Among 13 bismuth-doped crystals that contain selenium, one with a substitution energy of 1.266 eV to within 0.060 eV is sought. Candidates are calculated one after another, using PBEsol in the unnamed code.

Earlier calculations give the following values of change in volume per atom for the candidates.

```json
[
  {"candidate": "Cd2TeSe", "crystal structure": "P3m1", "defect": "Bi-doped, cell of 32 atoms", "change in volume (%)": 2.177},
  {"candidate": "Ag4TeSe5", "crystal structure": "I4/m", "defect": "Bi-doped, cell of 30 atoms", "change in volume (%)": 1.889},
  {"candidate": "MgSe", "crystal structure": "wurtzite", "defect": "Bi-doped, cell of 48 atoms", "change in volume (%)": 1.709},
  {"candidate": "NiCu2SnSe4", "crystal structure": "I-4", "defect": "Bi-doped, cell of 32 atoms", "change in volume (%)": 0.912},
  {"candidate": "Ga2TeSe2", "crystal structure": "I4_1md", "defect": "Bi-doped, cell of 30 atoms", "change in volume (%)": -0.196},
  {"candidate": "Sn4Pb2Se3S3", "crystal structure": "Pm", "defect": "Bi-doped, cell of 24 atoms", "change in volume (%)": 1.449},
  {"candidate": "Se", "crystal structure": "P3_121", "defect": "Bi-doped, −2.25% biaxial strain in the (0001) plane, cell of 27 atoms", "change in volume (%)": 0.621},
  {"candidate": "GeSe2", "crystal structure": "I-42d", "defect": "Bi-doped, cell of 48 atoms", "change in volume (%)": 1.369},
  {"candidate": "InCuSe2", "crystal structure": "I-42d", "defect": "Bi-doped, cell of 32 atoms", "change in volume (%)": 1.543},
  {"candidate": "Ga4SnSb2Se", "crystal structure": "I-42m", "defect": "Bi-doped, cell of 40 atoms", "change in volume (%)": 0.548},
  {"candidate": "Pb5TeSeS3", "crystal structure": "R3m", "defect": "Bi-doped, cell of 40 atoms", "change in volume (%)": -0.074},
  {"candidate": "InAgSe2", "crystal structure": "R-3m", "defect": "Bi-doped, cell of 52 atoms", "change in volume (%)": 1.119},
  {"candidate": "CrNiSe2", "crystal structure": "P-3m1", "defect": "Bi-doped, cell of 36 atoms", "change in volume (%)": 1.614}
]
```

Among bismuth-doped crystals that contain selenium, a larger change in volume per atom has in earlier results mostly gone with a higher substitution energy, and the choice is made accordingly. Starting with Bi-doped Ga4SnSb2Se, the calculated substitution energy is 0.400 eV. As the result lies below the target, Bi-doped GeSe2 is chosen next for its larger change in volume per atom of 1.369 %. It yields 1.206 eV. This lies within the tolerance, which identifies this crystal as the one sought.